The aim is to identify which of 11 germanium interstitials has a defect formation energy of 3.355 eV, to within 0.100 eV. The defect formation energy is calculated with PBE in VASP, one candidate at a time. Previous calculations have established the maximum shift of a host atom of each candidate. The table below presents these values.

\begin{tabular}{lrrr}
\hline
candidate & crystal structure & defect & max. shift of a host atom (Å) \\
\hline
Ge3N4 & P6\_3/m & Ge interstitial, cell of 29 atoms & 0.1 \\
Si6Ge7Sn & R3m & Ge interstitial, cell of 43 atoms & 1.8 \\
Ge & diamond & Ge interstitial, cell of 33 atoms & 0.1 \\
Si3Ge3N8 & P-6 & Ge interstitial, cell of 29 atoms & 0.1 \\
Mg2SiGeO6 & R3 & Ge interstitial, cell of 41 atoms & 0.5 \\
Si4Ge5Sn2C & Cm & Ge interstitial, cell of 25 atoms & 0.5 \\
Si3Ge & R3 & Ge interstitial, cell of 25 atoms & 1.5 \\
SiGe3O8 & C2 & Ge interstitial, cell of 25 atoms & 1.6 \\
In2Ge2O7 & C2/m & Ge interstitial, cell of 34 atoms & 0.8 \\
Hf4Ni4Si3Ge & P-43m & Ge interstitial, cell of 25 atoms & 0.2 \\
BaSrZn2Ge2 & P-6m2 & Ge interstitial, cell of 25 atoms & 1.5 \\
\hline
\end{tabular}

For germanium interstitials, previous results suggest that the maximum shift of a host atom and the defect formation energy tend to move in opposite directions: those with a larger maximum shift of a host atom mostly have a lower defect formation energy. This serves as a guide in the present search. As the first candidate, the Ge interstitial in SiGe3O8 is calculated, yielding a defect formation energy of 1.892 eV. The result is below the target, which points to a crystal with a smaller maximum shift of a host atom. For the Ge interstitial in In2Ge2O7, with a maximum shift of a host atom of 0.8 Å, the value obtained is 2.866 eV. Since the result falls short of the target, the next candidate is chosen with a smaller maximum shift of a host atom. This is the Ge interstitial in Si4Ge5Sn2C, with a maximum shift of a host atom of 0.5 Å, and its calculation yields 2.526 eV. The value obtained for the Ge interstitial in Si4Ge5Sn2C moved in the wrong direction, indicating that the maximum shift of a host atom is not all that governs the result. Since the result falls short of the target, the next candidate is chosen with a smaller maximum shift of a host atom. This is the Ge interstitial in Hf4Ni4Si3Ge, with a maximum shift of a host atom of 0.2 Å, and its calculation yields 3.344 eV. The deviation from the target lies within the tolerance. This crystal is accordingly the one sought, found after four runs.